### Search over share of Sr replaced by Ca for a set density in Sr (hcp)

The aim is to find the share of Sr replaced by Ca at which the density of Sr (hcp) reaches 2.79 g/cm³, to within 0.06 g/cm³. Calculations with PET-OMAD-S in UPET are used for this. The choice of setting is confined to 0, 25, 50, 87.5 and 100 %.

Starting at 100 % gives 1.64 g/cm³. The first run used a setting at one end of the available range, and its value was too low. Only settings on one side therefore remain, and the next is 50 %, which gives 2.30 g/cm³. A straight line through the last two runs reaches the target at about 13 %. The nearest available setting is 25 %, which gives 2.57 g/cm³. The straight line through the two most recent runs meets the target at about 5 %. At 0 %, the nearest setting, the result is 2.79 g/cm³. That meets the target of 2.79 g/cm³ within the tolerance, and the search stops after four runs.